## Picking a crystal by volume per atom among crystals that contain germanium

Using SIESTA with LDA, candidates from 12 crystals that contain germanium are calculated one by one until the volume per atom matches 28.37 Å³ within 0.50 Å³. The following table gives the mean atomic mass, which is known in advance for all candidates:

| candidate | structure | mean atomic mass (u) |
|---|---|---|
| ScGe2SbSe5 | P3m1 | 79 |
| TiGePTe2 | R3m | 81 |
| Hf3Ta3Ge2C4 | P3m1 | 106 |
| NiPdSiGe | P2_1 | 66 |
| MgGeO3 | C2/c | 29 |
| GaInGeTe4 | I-4m2 | 110 |
| GeSn2O2 | I-4m2 | 68 |
| GeSiC2 | P3m1 | 31 |
| Ni2SiGe | Pmn2_1 | 55 |
| Ni2PdRuSi2Ge2 | Pm | 66 |
| CoGe | P2_13 | 66 |
| AlGe2SbS5 | P3m1 | 50 |

For crystals that contain germanium, the mean atomic mass and the volume per atom mostly rise together in earlier results, with a higher mean atomic mass going with a larger volume per atom. The choice below follows this.

1. Starting with Hf3Ta3Ge2C4, the result is 16.52 Å³.
2. With the value below the target, GaInGeTe4 is chosen for its higher mean atomic mass of 110 u. It yields 28.19 Å³.

The search among the candidates therefore ends with this crystal, whose result lies within the tolerance.